Goal: find, among 10 crystals that contain arsenic, a crystal whose bulk modulus is 82 GPa within 1 GPa. Calculations use PET-OMat-S+D3(BJ) in UPET 0.3.1, one candidate at a time.

Known formation energies of the candidates, taken from earlier calculations:

| candidate | formation energy (eV/atom) |
|---|---|
| As2Se3S11 (P-1) | 0.1512 |
| Al4GaSb4As (Cm) | −0.1210 |
| Ga4In4Sb4As3P (P3m1) | −0.1322 |
| As2Te2S (R-3m) | −0.0884 |
| Al3Ga3AsP5 (P3m1) | −0.4534 |
| Mg2Ge2SbAs3 (C2) | −0.1457 |
| Al2SbAs (R3m) | −0.1967 |
| AlGa2In3As6 (P1) | −0.2366 |
| Al3SbAs2 (C222) | −0.2687 |
| AlGa2SbAs2 (P1) | −0.2272 |

Earlier results for crystals that contain arsenic show that those with a higher formation energy mostly have a lower bulk modulus. This guides the choice among the candidates. First candidate: As2Se3S11, with a bulk modulus of 22 GPa. Too low. Next is Al3Ga3AsP5, which has a lower formation energy (−0.4534 eV/atom), giving 82 GPa. Close enough to 82 GPa. This crystal is the one, found after two runs.